Matching a wanted volume per atom within a set of crystals that contain selenium

The search covered 8 crystals that contain selenium, and the aim was a volume per atom of 21.47 Å³, within 0.40 Å³. The volume per atom was obtained for each candidate in turn with PBEsol in VASP 6.6.1.

The mean atomic mass of each candidate was already known and is listed in the following table.

```
candidate,structure,mean atomic mass (u)
Cu6SeS5,Cm,51.71
ZnH4SeN2,P2_1,22.05
Zn3CdSeS3,P3m1,60.46
ZrTi3Se8,P-4m2,72.22
Zn4PbSeS4,R3m,67.59
MoSe2O9,Cmmm,33.16
HgPb3Se4,Pm,142.26
Zn4Se3S,P-4m2,66.31
```

For crystals that contain selenium, earlier work had found that the volume per atom tended to be larger when the mean atomic mass was higher. This served as a guide in choosing candidates.

The search began with Zn4PbSeS4, which gave 22.22 Å³.

The result exceeded the target, and a candidate with a lower mean atomic mass was chosen, Zn4Se3S at 66.31 u. This gave 21.59 Å³.

With this, the crystal in question had been found, and the search concluded.